**Which of the crystals that contain gallium has the desired band gap?**

Out of 11 crystals that contain gallium, we look for a crystal whose band gap comes to 7.497 eV, allowing 0.200 eV. Its band gap is computed candidate by candidate with G0W0@PBE in VASP. It should be kept in mind that the geometries come from a prior relaxation with PBEsol.

We already have the mean atomic mass for all candidates, and it is listed below.

| candidate | structure | mean atomic mass (u) |
|---|---|---|
| GaAl3N4 | Pm | 26 |
| AlGaB2O6 | R-3 | 21 |
| GaAl3N4 | P-4m2 | 26 |
| Ga2In2As3P | Pm | 78 |
| Ga2SbP | P-4m2 | 73 |
| ScAlGaN3 | I4mm | 31 |
| Ga4InP5 | I-4 | 55 |
| AlGa3As2P2 | Pm | 56 |
| AlGa2In3N6 | P31m | 50 |
| Y2GaN3 | P3m1 | 48 |
| YGaCu2O4 | P-3m1 | 44 |

Earlier results for crystals that contain gallium show that those with a higher mean atomic mass mostly have a smaller band gap. This trend guides the choice of which candidate to try next.

Our first calculation is for Ga4InP5, and it returns a band gap of 2.065 eV.

Since the value lies below the target, we turn to a crystal with a lower mean atomic mass, namely AlGaB2O6 with 21 u, and obtain 7.590 eV.

This is within the tolerance around the target of 7.497 eV, so the crystal sought has been found.